The lattice parameter a of NaBiO3 (R-3) is to be brought to 5.5208 Å, within 0.0040 Å, by choice of the pressure. Runs at several settings are calculated with PET-MAD-S 1.6 in UPET. No settings other than 0, 1.5, 3, 4.5 and 6 GPa are accessible for the runs.

The first run is made at 1.5 GPa, and 5.5594 Å is obtained.

Because pressure usually shortens the lattice parameters, a value that is too high indicates on which side the next setting should lie. The setting 4.5 GPa was taken and yielded 5.5213 Å. The target of 5.5208 Å is reached within the tolerance. No further settings were tried.